Calculations with LDA in VASP 6.6.1, made for one candidate at a time, are used to identify which of 12 crystals that contain niobium has an effective hole mass of 2.2 mₑ, within 0.1 mₑ. Each candidate's band gap, from earlier calculations, appears in the table below.

<table>
<tr><th>candidate</th><th>band gap (eV)</th></tr>
<tr><td>YTi2NbO8 (I-4)</td><td>2.455</td></tr>
<tr><td>Nb3AlGa2N8 (Pm)</td><td>0.451</td></tr>
<tr><td>LuHf2NbO8 (Cmm2)</td><td>2.739</td></tr>
<tr><td>YNbSiGeS8 (I-4m2)</td><td>0.558</td></tr>
<tr><td>Nb2O5 (Pmmn)</td><td>1.987</td></tr>
<tr><td>Nb3Ga3N8 (P-6)</td><td>0.467</td></tr>
<tr><td>TaNbGa2O8 (I-4m2)</td><td>3.276</td></tr>
<tr><td>TaNbAl2O8 (I-4m2)</td><td>3.338</td></tr>
<tr><td>Li2NbSbO6 (R-3)</td><td>2.946</td></tr>
<tr><td>LiNbO2 (P6_3/mmc)</td><td>1.669</td></tr>
<tr><td>TaNbAg2O6 (R-3)</td><td>1.270</td></tr>
<tr><td>Ba3NbGa3Si2O14 (P321)</td><td>3.624</td></tr>
</table>

Among crystals that contain niobium, a larger band gap has mostly gone with a larger effective hole mass in earlier results. The choice of candidate follows this.

The search starts with LuHf2NbO8, whose effective hole mass is found to be 2.7 mₑ. This is too high, so a crystal with a smaller band gap comes next: Nb2O5, whose band gap is 1.987 eV. It gives 2.1 mₑ. Since its value falls within the tolerance, this crystal is the one sought.